At which thickness of a film with (110) faces does the mean nearest-neighbour distance of SiN2 (Pa-3) come to 1.5867 Å, within 0.0010 Å? We run PBEsol calculations in VASP 6.6.1 to find out. We restrict the search to 4.7, 6.3, 7.9 and 9.4 Å, since the setup allows runs at these settings only.

The first result is 1.5586 Å, at 4.7 Å.
Because the first run starts at the end of the available range and falls short of the target, the search continues only on the remaining side. Setting 7.9 Å follows and yields 1.5829 Å.
The direction is right and the step too small. We go on to 9.4 Å and get 1.5863 Å.
The value is close enough to 1.5867 Å, so no further runs follow.

For reference, the table below gives each run described so far, in the order of execution.

```
thickness (Å)	mean nearest-neighbour distance (Å)
4.7	1.5586
7.9	1.5829
9.4	1.5863
```